**Finding a suitable transverse speed of sound among crystals of space group P3m1**

One by one, 14 crystals of space group P3m1 are calculated with PET-OMat-S in UPET 0.3.1, with the goal of finding a transverse speed of sound of 1.60 km/s within 0.09 km/s.

As a starting point, the following table gives the mean nearest-neighbour distance of each candidate, taken from earlier calculations.

| candidate | mean nearest-neighbour distance (Å) |
|---|---|
| NiAuSn2 | 2.635 |
| Ni2CuIr3 | 2.581 |
| AlGa3P2N2 | 2.071 |
| MgCd3SeS3 | 2.548 |
| NbVN | 2.071 |
| TiMoGe | 2.614 |
| Mg2ZnCdSe4 | 2.568 |
| HgCdTe2 | 2.876 |
| MgCdTe2 | 2.835 |
| InAu2PdSb | 2.787 |
| TiCo6Si3Sn3 | 2.466 |
| ZrHfMoN3 | 2.213 |
| InAuPd2 | 2.783 |
| HfCrWC3 | 2.152 |

For crystals of space group P3m1, earlier results indicate that the transverse speed of sound is mostly lower where the mean nearest-neighbour distance is larger. This relation helps in choosing which candidate to try.

For HgCdTe2, the first candidate, the calculated transverse speed of sound is 1.43 km/s. That falls short of the target, which points to a smaller mean nearest-neighbour distance. The next candidate is MgCdTe2 (2.835 Å), and it yields 1.66 km/s. Since this result falls within the tolerance, this is the crystal that was sought, found after two runs.